From 10 crystals of four elements, a crystal is to be identified whose minimum direct gap is 3.91 eV, within 0.10 eV. The minimum direct gap is obtained one candidate at a time from PBE0@PBE calculations in GPAW. The structures entering these calculations were taken from an earlier relaxation with PBEsol.

The table below lists the mean atomic mass of each candidate, which is already known.

```
candidate	structure	mean atomic mass (u)
ZrGePb2O6	Amm2	67.4
La2YAl3O9	Cmmm	39.4
InBSbP	P3m1	69.6
Al2Ga3InP6	P-4m2	47.0
Al2Ga4As5P	Cm	61.5
SiGeSn2O8	Cmm2	38.8
Na2MgGeO4	C2/m	25.9
Ca2NbBiO6	Pmm2	47.8
ZrSi2SnO8	P3m1	32.8
Rb4PdPtC4	P-3m1	69.1
```

The choice is guided by earlier results for crystals of four elements: where the mean atomic mass is higher, the minimum direct gap mostly takes a smaller value.

The search begins with Na2MgGeO4. Its minimum direct gap is calculated to be 5.28 eV. The value is too high. Taking La2YAl3O9 next, whose mean atomic mass is 39.4 u and thus higher, gives 5.99 eV. The result for La2YAl3O9 moved away from the target, contrary to the rule of thumb. The mean atomic mass is therefore not all that determines the result. The search continues. Since the value is too high, a candidate with a higher mean atomic mass is chosen, namely Al2Ga4As5P (61.5 u). The calculation gives 2.43 eV. The last two results, joined by a straight line, point to a mean atomic mass of about 52.3 u. The nearest candidate left is Ca2NbBiO6 (47.8 u), which gives 3.85 eV. The result matches the target of 3.91 eV within the tolerance, so this crystal is the one looked for, found after four runs.